## Searching over the biaxial strain in the (0001) plane for a chosen band gap of PbBi6Te10 (R-3m)

Using optB88-vdW in CP2K, I searched for the biaxial strain in the (0001) plane at which PbBi6Te10 (R-3m) has a band gap of 0.260 eV, within 0.006 eV. The crystal structures had been relaxed with PBE+D3(BJ) before these calculations. Settings other than -2.25, -1.5, -0.75 and 0 % could not be run, so only those values are covered.

The first run, at 0 %, gives 0.176 eV. With the first run at the end of the range already too low, the search could only move one way. Running -0.75 % gave 0.216 eV. From a linear estimate through the last two runs, the target should be near -1.58 %. The closest available setting, -1.5 %, gives 0.260 eV. That matches 0.260 eV within tolerance, so the search is done.